**The formation energy of crystals that contain titanium and a search for a set value**

The task is to find which of 11 crystals that contain titanium has a formation energy of -0.4048 eV/atom, to within 0.0600 eV/atom. We work through the candidates one by one. The calculations use PET-MAD-S 1.6 in UPET 0.3.1. The table below lists the mean nearest-neighbour distance of each candidate. These values come from earlier calculations.

```
candidate   structure  mean nearest-neighbour distance (Å)
TiTaSi4          F222                                2.531
Ti2NbN3          Immm                                2.114
Ti2Ta            P3m1                                2.723
TiMo3N2          Imm2                                2.087
TiTaAl6          C2/m                                2.704
ZrTiC2       I4_1/amd                                2.213
Ti4NbC2N3         R3m                                2.140
Ti3VSi2Ge2       Pmmm                                2.585
Hf2TiMoN2        Amm2                                2.091
TiAl5           P-3m1                                2.788
Ti4MoC5          R-3m                                2.166
```

Among crystals that contain titanium, a larger mean nearest-neighbour distance mostly goes with a higher formation energy. This is known from earlier results. It guided my choice. The first candidate is Hf2TiMoN2. Its formation energy comes out as -1.2163 eV/atom. The result is below the target. The next candidate should have a larger mean nearest-neighbour distance. We choose TiTaSi4, at 2.531 Å. It gives -0.5114 eV/atom. We draw a straight line through the last two results. It meets the target at a mean nearest-neighbour distance of about 2.598 Å. The nearest remaining crystal is Ti3VSi2Ge2 (2.585 Å). Its result is -0.4014 eV/atom. The value is close enough to -0.4048 eV/atom. This crystal is the answer.